**Point defects in crystals that contain hafnium: search for a prescribed defect formation energy**

This section describes a search among 11 point defects in crystals that contain hafnium for one whose defect formation energy equals 5.00 eV, within 0.70 eV. Each candidate is calculated individually with PBEsol in Quantum ESPRESSO. The following table gives the maximum shift of a host atom of each candidate, taken from previous calculations.

| candidate | crystal structure | defect | max. shift of a host atom (Å) |
|---|---|---|---|
| Hf4Ti2SiGeO16 | P-4m2 | O vacancy (site 2 of 4), cell of 23 atoms | 0.146 |
| Hf2SiGeO8 | I-4 | Hf vacancy (site 1 of 2), cell of 23 atoms | 0.565 |
| HfTiO4 | C2/m | Hf vacancy, cell of 35 atoms | 0.516 |
| HfTiCN | R3m | N vacancy (next to 3 Hf and 3 Ti), cell of 31 atoms | 0.082 |
| Hf4CN3 | R-3m | N vacancy (site 2 of 2), cell of 31 atoms | 0.043 |
| Hf3InN4 | Pm-3m | Hf vacancy, cell of 31 atoms | 0.165 |
| Hf3TiO8 | P-43m | Hf vacancy, cell of 23 atoms | 0.274 |
| Zr2HfTiO8 | Cm | O vacancy (site 7 of 8), cell of 35 atoms | 0.092 |
| ZrHfCN | R3m | N vacancy, cell of 27 atoms | 0.067 |
| ZrHfMo2Si2 | Pmc2_1 | Hf-on-Zr antisite, cell of 24 atoms | 0.009 |
| Hf3TiC2N2 | R3m | N-on-C antisite (next to 3 Hf and 3 Ti), cell of 32 atoms | 0.025 |

Previous calculations on point defects in crystals that contain hafnium show a tendency for the defect formation energy to be higher when the maximum shift of a host atom is larger. This tendency informs the choice of the next candidate.

The search begins with the Hf vacancy in Hf3TiO8. Its defect formation energy is calculated to be 16.96 eV. Since the result exceeds the target, the next candidate should have a smaller maximum shift of a host atom. The Hf-on-Zr antisite in ZrHfMo2Si2, at 0.009 Å, is selected and yields 0.08 eV. A straight line through the last two results places the target at a maximum shift of a host atom of about 0.086 Å. Of the remaining candidates, the N vacancy in HfTiCN comes closest, at 0.082 Å, and gives 3.19 eV. On a linear estimate from the last two results, the target corresponds to a maximum shift of a host atom of about 0.124 Å. The candidate nearest to this is the O vacancy in Hf4Ti2SiGeO16, at 0.146 Å, and the calculation gives 6.24 eV. A linear estimate from the two most recent results puts the target near a maximum shift of a host atom of 0.120 Å. The nearest remaining candidate is the O vacancy in Zr2HfTiO8 (0.092 Å), which yields 6.07 eV. No candidate remains to be evaluated within the expected interval. The results obtained and the selection rule place the maximum shift of a host atom of the wanted crystal between 0.082 Å and 0.092 Å, and no untried candidate lies there. The nearest value found was 6.07 eV, for the O vacancy in Zr2HfTiO8.